### Tuning the lattice parameter a of GeSn2Se6 (single layer) by share of Se replaced by Te

This search looks for the share of Se replaced by Te that gives GeSn2Se6 (single layer) a lattice parameter a of 3.8887 Å, within 0.0100 Å. All runs use PET-MAD-S 1.6 in UPET. The choice is limited to 0, 33.3, 50, 83.3 and 100 %. Runs at other settings are not possible.

Run 1, at 83.3 %: 4.0089 Å. The value lies above the target. A second run at 100 % should show the direction. It gives 4.0351 Å. A straight line through the last two runs reaches the target at about 7 %. The nearest available setting is 0 %. It gives 3.7683 Å. By a straight line through the last two results, the target lies near 45 %. 50 % is the closest setting available. It yields 3.8942 Å. This is within the tolerance. The search ends here.